The question is which of 14 films that contain silicon has an ionisation energy of 9.8 eV, to within 0.2 eV. The ionisation energy is calculated for one candidate at a time with HSE06 in VASP 6.6.1. The crystal structures had been relaxed beforehand with PBEsol.

The table below gives the band gap of every candidate, taken from earlier calculations.

| candidate | crystal structure | film | band gap (eV) |
|---|---|---|---|
| Si3Cl(111) | – | 9 Å, H-capped, Cl at the surface | 1.620 |
| SiO2(100) | P4_12_12 | 5.0 Å | 7.530 |
| Si3SnC4(11-20) | P3m1 | 6.4 Å | 1.660 |
| Si2P2S(010) | Cmc2_1 | 12.5 Å | 1.940 |
| TiPtSi(010) | Pnma | 3.8 Å | 0.224 |
| SiGe3Br(010) | – | 13 Å, H-capped, Br at the surface | 0.946 |
| Mg5Si5Sb2As8(11-20) | – | 10 Å, Sb at the surface | 0.824 |
| SiGe(100) | I-4m2 | 7.9 Å, H-capped | 1.840 |
| Si2GeSn(11-20) | R3m | 6.1 Å, H-capped | 2.139 |
| Sc2TiSiO7(010) | Cm | 8.7 Å | 5.651 |
| SnSiO4(010) | Cmmm | 12.9 Å | 3.067 |
| Mg5Si5Bi2As8(11-20) | – | 10 Å, Bi at the surface | 0.729 |
| SiGe3H(010) | – | 13 Å, H-capped, H at the surface | 1.064 |
| SiGeO4(110) | I4_1md | 6.5 Å | 4.832 |

Earlier results for films that contain silicon show that those with a larger band gap mostly have a higher ionisation energy, which guides the choice here.

We begin with Si2P2S(010). Its ionisation energy is calculated as 6.0 eV. Too low. Moving to a larger band gap, we try Sc2TiSiO7(010) (5.651 eV), which gives 7.5 eV. Since that is too low, SiO2(100) is run next for its larger band gap (7.530 eV). It gives 9.9 eV. This crystal meets the target of 9.8 eV, so no further candidates need checking.